A worked example: setting the density of BaSrZr2O6 (Fm-3m) through the biaxial strain in the (001) plane

This section shows how the biaxial strain in the (001) plane needed for a density of 6.065 g/cm³ in BaSrZr2O6 (Fm-3m) can be found by calculation. We accept a deviation of 0.020 g/cm³ and use LDA in Quantum ESPRESSO. Only the settings -2.4, -1.6, -0.8 and 0 % are available for the calculations.

A first calculation is made at 0 %. The result is 5.949 g/cm³. The value so far is too low. We know that stretching a crystal usually lowers its density, so the next setting to try is -1.6 %. It gives 6.096 g/cm³. The runs at -1.6 % and 0 % lie on either side of the target. We therefore choose -0.8 %, which lies between them, and obtain 6.021 g/cm³. No available setting gives a result within the tolerance. The neighbouring settings -1.6 % and -0.8 % give results on either side of the target of 6.065 g/cm³, yet both miss it. Of these, -1.6 % comes closest, with 6.096 g/cm³. Interpolating linearly between them, we would expect the target at about -1.27 %.